The task was to find the strain along [010] under uniaxial stress that brought the density of LaGa2Ni (Cmmm) to 6.883 g/cm³, within 0.006 g/cm³. Each run was a PBE calculation done in the unnamed code. We restricted ourselves to 0, +1.2, +2.4 and +3.6 %, because no calculations could be carried out at any other setting.

Our first run was at 0 %. It gave 6.961 g/cm³. At this point the value was too high. We knew that stretching a crystal usually lowers its density, so we chose +2.4 % as the next setting, on the side that this pointed to. It gave 6.887 g/cm³. That was close enough, and the search ended here.